Which of 12 crystals of three elements has a volume per atom of 11.7 Å³, within 0.5 Å³? This was determined by calculating the volume per atom of one candidate at a time in the unnamed plane-wave code with PBE.

Already known for each candidate is the mean atomic mass, as listed here:

```
candidate         mean atomic mass (u)
Ga2AsP (C2)                         61
ZnPt3S6 (Cmmm)                      84
Al3InO6 (R-3)                       29
Si2SnO6 (C2)                        30
Si2GeN4 (Pm)                        26
HfSn3S8 (I-42m)                     66
Sr3LaSi8 (R32)                      52
Y2Sc3N5 (I4/mmm)                    38
Al2NiB6 (R-3m)                      20
Y3GaO6 (R3)                         43
MgCu5O6 (P3m1)                      37
GaAgSe2 (I-42d)                     84
```

For crystals of three elements, earlier results show that a higher mean atomic mass mostly goes with a larger volume per atom. This was used to guide the choice.

1. The first candidate is Sr3LaSi8, for which a volume per atom of 23.3 Å³ is obtained.
2. The value is too high. A candidate with a lower mean atomic mass, Al2NiB6 at 20 u, was calculated next and yields 8.4 Å³.
3. From a straight line through the two most recent results, a mean atomic mass of about 27 u is expected to meet the target. Si2GeN4, with 26 u, is nearest among those left and yields 11.3 Å³.

The target is met by Si2GeN4, which gives 11.3 Å³. In total, three runs were needed.